Using PBEsol in the unnamed plane-wave code, we search for the biaxial strain in the (10-10) plane that gives AlInSbAs (P3m1) a volume per atom of 29.12 Å³, within a tolerance of 0.04 Å³. Only the settings -0.75, 0, +0.75 and +1.5 % can actually be computed here.

A first run at 0 % comes out at 28.59 Å³. We are too low at the moment. Recall that stretching a crystal usually gives it more volume. Following that, we try +0.75 % next, which gives 28.86 Å³. The last two runs, joined by a straight line, point to roughly +1.47 %. We take +1.5 %, the nearest option, which gives 29.14 Å³. This is within the tolerance, and no further runs are needed.